## Search over pressure for a target density of Al8Sb3As4N (P3m1)

Which pressure gives Al8Sb3As4N (P3m1) a density of 4.04 g/cm³, to within 0.01 g/cm³? This is determined by calculations with PBEsol in VASP 6.6.1. No settings other than 0, 0.5, 1 and 1.5 GPa can be run.

The search begins at 0 GPa, which gives 3.95 g/cm³. Value too low. The correction follows from the fact that pressure raises the density, so 1 GPa is run next and gives 4.01 g/cm³.

The last two results, joined by a straight line, reach the target at about 1.50 GPa. At 1.5 GPa, the nearest available setting, the result is 4.04 g/cm³. That meets the target of 4.04 g/cm³. Search complete.